I looked for a Young's modulus of 195.61 GPa, within 7.00 GPa, among 13 crystals of three elements. Each candidate was calculated in turn, using PET-OMat-S in UPET.

Below is what earlier calculations give for the volume per atom of each candidate.

| candidate | volume per atom (Å³) |
|---|---|
| CrFeTe2 (Imm2) | 21.0 |
| MnFe2Ni3 (P4/mmm) | 11.3 |
| Zn2SeS (R3m) | 21.9 |
| NbV3C4 (Cmmm) | 9.7 |
| CoCu2Ag (R-3m) | 13.2 |
| Al2AsP (P3m1) | 22.2 |
| LuGa2Ni2 (I4/mmm) | 15.9 |
| Ga2CS (R3m) | 16.5 |
| Ni2Pt4Si3 (Amm2) | 13.6 |
| PtSnO2 (R-3m) | 15.1 |
| Al6As5P (P31m) | 23.1 |
| HfNiN2 (I4_1/amd) | 10.6 |
| Y5InN6 (C2/m) | 14.5 |

Earlier results help here. For crystals of three elements, those with a larger volume per atom mostly show a lower Young's modulus. So the volume per atom guides the search.

The first run was for Ga2CS. It gave a Young's modulus of 129.96 GPa. Too low. Next was Ni2Pt4Si3, with a smaller volume per atom of 13.6 Å³. The result was 147.82 GPa. That is too low, so I picked a crystal with a smaller volume per atom: MnFe2Ni3, at 11.3 Å³. It gave 198.41 GPa. That matches 195.61 GPa within the tolerance. This is the one. It took three runs.